### Search of crystals that contain sulfur for a wanted minimum direct gap

Among 11 crystals that contain sulfur, one with a minimum direct gap of 0.220 eV, within 0.050 eV, was to be found. Candidates were calculated one at a time with LDA (VWN) in FLEUR MaX-R8.1. The crystal structures had been relaxed with rev-vdW-DF2 before these calculations were made.

For each candidate, the mean atomic mass, which was known beforehand, is given in the following table.

| candidate | structure | mean atomic mass (u) |
|---|---|---|
| Pb2SeS | Amm2 | 131.36 |
| Pb8Se7S | Pmmm | 140.15 |
| Sn2SeS3 | P3m1 | 68.76 |
| Ge8Se7S | Cm | 72.87 |
| GeSb2Te3S | R3m | 104.43 |
| Pb2SeS | P4/nmm | 131.36 |
| Sn3Se5S | P3m1 | 87.01 |
| HfSn2Se3S3 | P3m1 | 83.22 |
| HgSnS2 | R3m | 95.86 |
| W2SeS3 | Pm | 90.47 |
| WS2 | P6_3/mmc | 82.65 |

For crystals that contain sulfur, a higher mean atomic mass has been found in earlier results to go mostly with a smaller minimum direct gap. The choice was guided by this.

1. First, Ge8Se7S was calculated, with a result of 0.841 eV.
2. To bring the result down, GeSb2Te3S was taken next, as its mean atomic mass of 104.43 u is higher. It gave 0.310 eV.
3. The result exceeded the target, and Pb2SeS (Amm2), whose mean atomic mass was 131.36 u, was chosen for its higher mean atomic mass. It gave 0.793 eV.
4. The result for Pb2SeS (Amm2) moved away from the target, against the rule of thumb, so the mean atomic mass is not all that counts. The search was continued. To bring the result down, Pb8Se7S was taken next, as its mean atomic mass of 140.15 u is higher. It gave 0.234 eV.

This agrees with the target of 0.220 eV within the tolerance, and the search was concluded with this crystal. In total, four runs were made.